# Sifting through crystals that contain antimony in pursuit of a given bulk modulus

Among 14 crystals that contain antimony, is there one whose bulk modulus comes to 49 GPa, within 1 GPa? The bulk modulus of each candidate is worked out in turn, using PBEsol in the unnamed code.

The table that follows sets out the mean nearest-neighbour distance for each candidate, taken from earlier calculations.

```
candidate,mean nearest-neighbour distance (Å)
Pb3Sb (Pmmm),3.441
Gd4BiSbO4 (P4/mmm),2.490
Na2SrCdSb2 (Pmc2_1),3.069
GaIn3Sb3P (R3m),2.585
Ga6SbAs5 (P3m1),2.462
InAlSb2 (I-42d),2.705
Ga4In2Sb3As3 (P3m1),2.539
In4SbAs2P (Cm),2.612
In2CuSbSe2 (I-4m2),2.565
AlGa3Sb2As2 (Cm),2.505
Ag2AuSb (P3m1),2.882
GaIn5SbAs5 (P3m1),2.610
Al6SbAs4P (P3m1),2.456
Al4GeSb2Te (I-42m),2.544
```

The choice is guided by what earlier results show for crystals that contain antimony: those with a larger mean nearest-neighbour distance mostly have a lower bulk modulus.

First up is In2CuSbSe2: its bulk modulus comes out at 54 GPa. Since the value is above the target, a crystal with a larger mean nearest-neighbour distance comes next. In4SbAs2P, whose mean nearest-neighbour distance is 2.612 Å, yields 54 GPa. To bring the value down, the next choice has a larger mean nearest-neighbour distance: InAlSb2, at 2.705 Å, giving 48 GPa. This is the crystal being sought, so the search ends here.